At which share of Zr replaced by Hf does the lattice parameter c of ZrSi (Cmcm) reach 3.7851 Å, within 0.0010 Å? We answer this with PET-OMat-S calculations in UPET. Only the settings 0, 12.5, 62.5, 87.5 and 100 % are admissible for the calculations.

At 100 %, the initial calculation yields 3.7682 Å. The first run used a setting at one end of the available range and gave a value below the target, so only settings on one side remain. The next run, at 87.5 %, gives 3.7702 Å. The change was in the right direction but too small. Moving further, to 12.5 %, yields 3.7848 Å. No further adjustment is required, as this result meets the tolerance.